The question was at which pressure the minimum direct gap of AlGa5N6 (Cm) reached 2.316 eV, within 0.020 eV. We answered it with BLYP+D3(BJ) calculations in SIESTA. The available settings were 0, 2.5, 5 and 7.5 GPa. No others could be used.

A first run at 0 GPa came out at 2.215 eV. The first run sat at the edge of the available settings, and its value came out too low. That left one side to search. 2.5 GPa came next and gave 2.319 eV. The result was close enough to the target of 2.316 eV. The search ended after two runs. By interpolation, exactly 2.316 eV corresponded to about 2.43 GPa.